**Search for a target elastic constant C12 among crystals of space group Pm-3m**

We looked for an elastic constant C12 of 25.6 GPa, within 4.0 GPa, among 12 crystals of space group Pm-3m. One candidate at a time was calculated with PET-OMAD-S in UPET.

For each candidate, the volume per atom has been calculated previously. The values are collected below.

```
candidate	volume per atom (Å³)
Sc3GaSi	23.7
Sc3NbN4	10.8
HfV3N4	9.3
YRh3B	14.3
Ti3PbB	16.1
Ca3SbN	22.1
Sc3SnC	18.0
HfTi3N4	9.9
Ti4C3N	9.7
GaCu3N	12.0
Sb	28.7
Sc3GaO	15.9
```

Earlier results for crystals of space group Pm-3m show that those with a larger volume per atom mostly have a lower elastic constant C12. This trend guides the choice of candidates.

The first candidate was Sc3GaSi, with an elastic constant C12 of 2.5 GPa.

Since the value was below the target, we chose a crystal with a smaller volume per atom. The choice was Sc3SnC, at 18.0 Å³, which gave 39.0 GPa.

A linear estimate based on the last two results points to a volume per atom of about 20.1 Å³. The next candidate was therefore Ca3SbN, at 22.1 Å³, which gave 24.6 GPa.

It is therefore the crystal that was looked for. The search required three runs.